Suppose we need the lattice parameter a of SrO (rock salt) to be 5.409 Å, within 0.040 Å. Calculations with PBEsol in Quantum ESPRESSO tell us which share of O replaced by S achieves this. Calculations are available only at the following settings: 0, 25, 50, 75 and 100 %.

The search opens with a run at 100 %, which gives 5.968 Å. Starting at the limit of the range, the first run gave too high a value. The remaining settings all lie on one side of it. Of these, 50 % comes next. Its run gives 5.629 Å. A straight line through the last two runs reaches the target at about 18 %. The nearest available setting is 25 %, which gives 5.404 Å. This is within the tolerance, so 25 %, with 5.404 Å, answers the question after three runs.